## The biaxial strain in the (100) plane at which Mg6Zn2CN (P4/mmm) attains a given volume per atom

The task is to find the biaxial strain in the (100) plane that brings the volume per atom of Mg6Zn2CN (P4/mmm) to 16.03 Å³, within 0.03 Å³, with PET-OMat-S calculations in UPET 0.3.1. No settings other than -1.6, -0.8, 0, +0.8 and +1.6 % were accessible to the calculations.

The initial run at 0 % yields 16.39 Å³.

It is known that stretching a crystal usually gives it more volume. As the current value is too high, the next run uses -0.8 % and gives 16.22 Å³.

A linear estimate from the last two runs puts the target near -1.69 %. The closest setting available is -1.6 %, which gives 16.05 Å³.

This is close enough to the target, and three runs suffice.